The question is which of 11 crystals of space group Cm that contain nitrogen has a formation energy of 0.228 eV/atom, within 0.040 eV/atom. I calculate the formation energy with PBE in VASP 6.6.1, one candidate at a time. From earlier calculations, the candidates have the following values of volume per atom.

```json
[
  {"candidate": "Sc3GaInN5", "volume per atom (Å³)": 11.528},
  {"candidate": "LiMn2N2F2", "volume per atom (Å³)": 11.634},
  {"candidate": "In6SbN5", "volume per atom (Å³)": 18.683},
  {"candidate": "AlGa5AsN5", "volume per atom (Å³)": 13.251},
  {"candidate": "Ta5NbC2N4", "volume per atom (Å³)": 11.781},
  {"candidate": "B2SbN3", "volume per atom (Å³)": 15.193},
  {"candidate": "TiTa5N3", "volume per atom (Å³)": 13.276},
  {"candidate": "AlIn2N3", "volume per atom (Å³)": 14.045},
  {"candidate": "AlWMo2N4", "volume per atom (Å³)": 12.530},
  {"candidate": "Zr3Ti3MoN7", "volume per atom (Å³)": 10.829},
  {"candidate": "YScN2", "volume per atom (Å³)": 13.154}
]
```

Among crystals of space group Cm that contain nitrogen, a larger volume per atom mostly goes with a higher formation energy, according to earlier results. That guides which candidate I try.

The first candidate is AlWMo2N4, with a formation energy of −0.389 eV/atom. That is too low, so I take a crystal with a larger volume per atom next: B2SbN3, whose volume per atom is 15.193 Å³. It gives −0.370 eV/atom. Since the result lies below the target, I pick In6SbN5, whose volume per atom is larger at 18.683 Å³. It gives 0.253 eV/atom. This meets the target 0.228 eV/atom within the tolerance, and the search ends with this crystal.